**Search among crystals that contain antimony for a given Young's modulus**

Which of 12 crystals that contain antimony has a Young's modulus of 90.2 GPa, within 5.0 GPa? We calculate the Young's modulus for one candidate at a time with PBEsol in the unnamed code.

Below is the mean nearest-neighbour distance for each candidate. These values come from earlier calculations.

```
candidate	structure	mean nearest-neighbour distance (Å)
Zr6ZnSb2	P-62m	2.84
Ga4SbAs2P	R3m	2.44
MnPtSb	half-Heusler	2.66
AlGaIn2Sb4	R3m	2.70
Ga4SbAs3	P-43m	2.49
Nb5SbO6	I4/mmm	2.08
Li4CuAuSb2	R3m	2.71
Ga6SbAsP4	Cm	2.38
AlIn2Sb3	C222_1	2.72
InCuAuSb	P3m1	2.67
InAlSb2	P3m1	2.72
TaSbO5	P2/m	1.93
```

For crystals that contain antimony, earlier results link the two properties. Those with a larger mean nearest-neighbour distance mostly have a lower Young's modulus. The next candidate is chosen on this basis.

1. The search begins with AlIn2Sb3, which gives 60.0 GPa.
2. Too low. We pick a candidate with a smaller mean nearest-neighbour distance, InCuAuSb (2.67 Å). The result is 89.3 GPa.

This crystal is the match. The search took two runs.